The question is this. At which biaxial strain in its plane does the film height of SnO (single layer) reach 2.25 Å, within 0.01 Å? We answer it with calculations using PBEsol in GPAW. Only a fixed set of settings can be run: 0, +1, +2 and +4 %.

At 0 %, the starting point, the value comes out as 2.35 Å. The first setting tried was the outermost one available. The value it produced was too high. Only one direction is left open. The next run uses +2 % and returns 2.30 Å.

A straight line through the last two runs reaches the target at about +4.0 %. The nearest available setting is +4 %, which gives 2.25 Å. We are now within the tolerance, and the search is complete.

All runs mentioned above are shown in the table below. Their order follows the order of the work.

| strain (%) | height (Å) |
|---|---|
| 0 | 2.35 |
| 2 | 2.30 |
| 4 | 2.25 |